Here we search 15 crystals of three elements for one with a minimum direct gap of 1.4 eV, accepting a deviation of 0.1 eV. The calculations, made one candidate at a time, use PBE0@PBE in GPAW. It should be mentioned that the crystal structures were taken from an earlier relaxation with PBE+D3(BJ). The following table lists the known mean atomic mass of each crystal.

```json
[
  {"candidate": "Au2WS4 (P-42m)", "mean atomic mass (u)": 100.9},
  {"candidate": "HfSeS (C2/m)", "mean atomic mass (u)": 96.5},
  {"candidate": "InBiSe3 (R3m)", "mean atomic mass (u)": 112.1},
  {"candidate": "MgB2I8 (P-3m1)", "mean atomic mass (u)": 96.5},
  {"candidate": "Mo2Se3S (C2/m)", "mean atomic mass (u)": 76.8},
  {"candidate": "Bi3SbTe6 (Cm)", "mean atomic mass (u)": 151.4},
  {"candidate": "Ga5In3Se8 (Cm)", "mean atomic mass (u)": 82.8},
  {"candidate": "Zr3Se2S4 (C2/m)", "mean atomic mass (u)": 62.2},
  {"candidate": "MgSn3O4 (Amm2)", "mean atomic mass (u)": 55.6},
  {"candidate": "Ca4AsI5 (I4/mmm)", "mean atomic mass (u)": 87.0},
  {"candidate": "Mg2SnBr6 (C2/m)", "mean atomic mass (u)": 71.9},
  {"candidate": "LiAsO3 (R3m)", "mean atomic mass (u)": 26.0},
  {"candidate": "WMoTe4 (Cm)", "mean atomic mass (u)": 131.7},
  {"candidate": "BiSbS3 (R3m)", "mean atomic mass (u)": 85.4},
  {"candidate": "SrSbSe3 (R-3)", "mean atomic mass (u)": 89.3}
]
```

Within crystals of three elements, earlier results show that the minimum direct gap is mostly smaller when the mean atomic mass is higher. This observation guides the choice that follows.

A first calculation is made for Ga5In3Se8. The result is 1.8 eV.

Because this is too high, the next run is for HfSeS, a crystal with a higher mean atomic mass (96.5 u). It yields 2.1 eV.

Contrary to the rule of thumb, HfSeS moves the result away from the target. We should keep in mind that other factors besides the mean atomic mass play a part. We are above the target, so we look for a higher mean atomic mass. The choice falls on InBiSe3, with 112.1 u, which gives 1.5 eV.

This crystal therefore meets the target of 1.4 eV, and the search is complete. It took three runs.